The question here is at which share of Se replaced by Te the lattice parameter c of Zn2Cd3Se2S3 (Cm) reaches 9.380 Å, within 0.010 Å. We answer it with calculations using PET-OMAD-S in UPET. Keep in mind that runs exist for 0, 25, 50, 75 and 100 % only.

At 100 %, the first run gives 9.455 Å. The first run was made at an extreme setting, and the result was above the target. Only one side of the range is left to try. With 75 % the value is 9.385 Å. The result lies within the tolerance, and no further runs are needed.